### NbWMo2S8 (Pmm2): setting the mean nearest-neighbour distance through the choice of shear strain between [100] and [001]

To find the shear strain between [100] and [001] at which NbWMo2S8 (Pmm2) has a mean nearest-neighbour distance of 2.4058 Å (within 0.0006 Å), I ran a series of r2SCAN+D3(BJ) calculations in VASP. Runs are possible at 0, +1.5, +3 and +4.5 % and at no other settings.

At 0 %, the calculation gives 2.4092 Å. Since the starting point was an extreme setting and the result was too high, the search can only move in one direction. The next candidate is +3 %, and it yields 2.4016 Å.

Linearly, the target would be reached at about +1.3 %. The nearest setting available is +1.5 %, and it yields 2.4062 Å. The target is met at +1.5 %, where the calculation gives 2.4062 Å. In total, three runs were made.

The full set of runs, in the order in which they were carried out, is given below.

| strain (%) | mean nearest-neighbour distance (Å) |
|---|---|
| 0 | 2.4092 |
| 3 | 2.4016 |
| 1.5 | 2.4062 |